For LaCu5 (P6/mmm), I need the share of Cu replaced by Pt that brings the lattice parameter c to 4.38 Å, within 0.01 Å. The runs use PET-OMat-S in UPET. The available settings are 0, 40, 60, 80 and 100 %, and nothing in between.

I start at 80 %. It gives 4.40 Å. Above the target. To find the direction, I add a run at 40 %. It gives 4.29 Å. The target sits between the results at 40 % and 80 %. So I run 60 %. Result: 4.38 Å. That meets the target of 4.38 Å, and I end the search.

For reference, I list the runs above in chronological order.

```
share replaced (%),c (Å)
80,4.40
40,4.29
60,4.38
```